### Search of crystals of space group Fd-3m for a crystal of given mean nearest-neighbour distance

This brief looks among 11 crystals of space group Fd-3m for one with a mean nearest-neighbour distance of 2.115 Å, with a tolerance of 0.040 Å. Runs use PBEsol in the unnamed code, one candidate at a time. Each candidate's mean atomic mass is known in advance. The table gives it.

```
candidate  mean atomic mass (u)
Si2C                      22.73
Fe3O4                     33.08
Si3Sb4                    81.61
SnSe2                     92.22
Co3S4                     43.58
Sr2NF                     52.06
InSn                     116.76
Y2Mn2O7                   36.33
WMo                      139.90
ZnCd                      88.89
TiW                      115.85
```

Guide for the choice: in earlier results for crystals of space group Fd-3m, crystals with a higher mean atomic mass have mostly had a larger mean nearest-neighbour distance. The first candidate is Si3Sb4, and its mean nearest-neighbour distance comes out as 2.633 Å. The result is above the target. Next is Y2Mn2O7, whose mean atomic mass is lower at 36.33 u. It gives 1.965 Å. From a straight line through the two latest results, the target lies near a mean atomic mass of 46.50 u. Co3S4, with 43.58 u, is closest and gives 2.129 Å. The result is close enough to 2.115 Å. I take this crystal as the answer.